This search covers 12 crystals of three elements. The target is an effective electron mass of 0.603 mₑ, within 0.020 mₑ, calculated with mBJ in VASP 6.6.1 for one candidate at a time. The crystal structures had been relaxed beforehand with a different method, PBE.

From earlier calculations, the candidates have the following values of band gap.

| candidate | band gap (eV) |
|---|---|
| Ge2CO6 (C222) | 5.7 |
| GaInN2 (R3m) | 1.0 |
| CsKF2 (R-3m) | 8.0 |
| Sc5AlN6 (R3) | 1.8 |
| Cd5SeS4 (R3m) | 2.1 |
| Sc3InN4 (Pm-3m) | 1.3 |
| MgZnSe2 (P3m1) | 3.0 |
| Sr2ZnP2 (Ibam) | 1.5 |
| Li2ZnO2 (P2_1/c) | 4.0 |
| Si3SnO8 (P-4) | 6.0 |
| HgPbSe2 (P3m1) | 1.0 |
| HfGeO4 (Pc) | 5.2 |

The choice is guided by earlier results for crystals of three elements: in these, a larger band gap mostly accompanies a larger effective electron mass.

The calculation for GaInN2, the first candidate, gives an effective electron mass of 0.138 mₑ. As the value is below the target, Li2ZnO2 is tried next, having a larger band gap (4.0 eV). It yields 0.600 mₑ. This crystal fulfils the requirement. No further candidates are examined.